Sought: which of 12 films with (100) faces has an ionisation energy of 6.47 eV, within 0.08 eV. The ionisation energy is calculated with PBEsol in CP2K 2026.2, one candidate at a time. Prior to these calculations, all structures had been relaxed with PBE. Values of band gap from earlier calculations are given for each candidate in the table below.

| candidate | crystal structure | film | band gap (eV) |
|---|---|---|---|
| YNbO4(100) | P2_1 | 15.6 Å | 2.808 |
| TaVO5(100) | Pmn2_1 | 9.4 Å | 1.565 |
| Mg5ZnO6(100) | C2/m | 12.8 Å | 3.009 |
| Na3PSe4(100) | P-42_1c | 11.1 Å | 1.406 |
| Al2O3(100) | C2/m | 17.4 Å | 4.090 |
| Mg2ClF3(100) | – | 9 Å, Cl at the surface | 3.174 |
| Al3Ga2As3P2(100) | Imm2 | 4.0 Å | 1.889 |
| HfTiO4(100) | C2/m | 10.3 Å | 2.309 |
| MgF2(100) | – | 9 Å, F at the surface | 6.284 |
| PbSbClO2(100) | Cmcm | 8.5 Å | 1.331 |
| SiO2(100) | P2_1 | 13.1 Å | 1.493 |
| InBiO3(100) | Pnma | 12.2 Å | 1.765 |

Previous results for films with (100) faces indicate that a larger band gap mostly comes with a higher ionisation energy. Candidates were chosen with this in mind. TaVO5(100) is calculated first. Its ionisation energy comes out as 6.72 eV. The result is too high, so a crystal with a smaller band gap is taken next: PbSbClO2(100), with 1.331 eV. It gives 5.95 eV. Below target, so the next candidate has a larger band gap: SiO2(100) at 1.493 eV, giving 6.52 eV. The target of 6.47 eV is met by this crystal. The search is complete after three runs.